**Locating a prescribed maximum zone-centre phonon frequency without LO shift among crystals of space group P-4m2**

Which of 10 crystals of space group P-4m2 has a maximum zone-centre phonon frequency without LO shift of 490 cm⁻¹, to within 20 cm⁻¹? To answer this, candidates are calculated one after another with PBE, using SIESTA. The candidates and their mean nearest-neighbour distances, as known from earlier calculations, are summarised below.

```
candidate	mean nearest-neighbour distance (Å)
Mg4Te3Se	2.759
Al2SbP	2.507
GaBP2	2.161
Zn2SeS	2.393
MgScGaC2	2.275
YTaO4	2.111
Hg2SeS	2.637
GaSbN2	2.097
Cd2SeS	2.610
ScBN2	1.787
```

The choice among the candidates draws on earlier results for crystals of space group P-4m2, in which those with a larger mean nearest-neighbour distance mostly have a lower maximum zone-centre phonon frequency without LO shift.

The search started from GaBP2, for which the calculated maximum zone-centre phonon frequency without LO shift is 690 cm⁻¹.

Since the value exceeds the target, the next candidate was chosen with a larger mean nearest-neighbour distance. This is Al2SbP, at 2.507 Å, and the result was 376 cm⁻¹.

The last two results, taken on a straight line, point to a mean nearest-neighbour distance of approximately 2.381 Å. This is best matched among the remaining crystals by Zn2SeS, with 2.393 Å. The result was 295 cm⁻¹.

The result for Zn2SeS did not follow the rule of thumb and moved away from the target. The mean nearest-neighbour distance is therefore not the sole determinant, and the search continues. Since the value falls short of the target, the next candidate was chosen with a smaller mean nearest-neighbour distance. This is MgScGaC2, at 2.275 Å, and the result was 503 cm⁻¹.

This crystal meets the requirement, and the search is accordingly closed.